Target: a minimum direct gap of 0.86 eV ± 0.01 eV for Sb2Te2Se (single layer). Setting varied: strain along a shortest lattice vector under uniaxial stress. Method: PBE, run in VASP. Runs are possible only at the following settings: 0, +1, +2 and +3 %.

At 0 % the first run gives 0.92 eV. Since the first run sat at one end of the range and came out too high, only the settings on the opposite side are left. +2 % is next and gives 0.86 eV. This matches the target of 0.86 eV within the tolerance, so the search ends after two runs.